The aim is to find the strain along [001] under uniaxial stress that brings the minimum direct gap of HfTi3O8 (P2) to 2.726 eV, within 0.010 eV. We answer this with LDA in VASP. A preceding relaxation with PBEsol provides the crystal structures used here. The available settings are limited to -2, -1, 0, +1 and +2 %.

The search begins at -2 %, which gives 2.765 eV. Since the first run starts from the edge of the range and gives too high a value, the search can only move one way. The run with -1 % follows and gives 2.720 eV. The result meets the target of 2.726 eV within the tolerance, so the search stops after two runs. Interpolation between the runs gives about -1.13 % as the setting for exactly 2.726 eV.